### SrTe (rock salt): locating a target strain normal to the plane as a function of biaxial strain in the (001) plane

This search addresses the biaxial strain in the (001) plane at which SrTe (rock salt) attains a strain normal to the plane of -0.195 % (tolerance 0.040 %), using ABINIT at the PBEsol level. The accessible settings were limited to -1.6, -0.8, +0.8 and +1.6 %, and no intermediate values were considered.

A value of 0.400 % results from the initial calculation at -1.6 %. The value obtained so far was too high. Since a crystal that is stretched in a plane usually gets thinner across it, the search was moved to +0.8 %, where -0.199 % was obtained. The tolerance is therefore satisfied, and the search was completed after two runs.